This part asks at which biaxial strain in the (0001) plane the minimum direct gap of ZnSnO3 (R32) comes to 0.984 eV, with a tolerance of 0.006 eV. To answer this, calculations were run with PBEsol+D3(BJ) in GPAW. Before these calculations, the crystal structures were relaxed with PBE, which is another method. Calculations can only be carried out at the following settings: -2.4, -1.2, 0, +1.2 and +2.4 %.

Starting at -1.2 %, the calculated value is 1.002 eV.

The result lies above the target, but with only one run it is not clear which way to move. A second run at +1.2 % gives 0.933 eV.

With the target between the results for -1.2 % and +1.2 %, the setting 0 % is tried next. It gives 0.974 eV.

No setting gives a result within the tolerance. The settings -1.2 % and 0 % are next to each other, and the target of 0.984 eV falls between their results. Of the two, 0 % comes closest with 0.974 eV, and a linear interpolation places the target at roughly -0.4 %.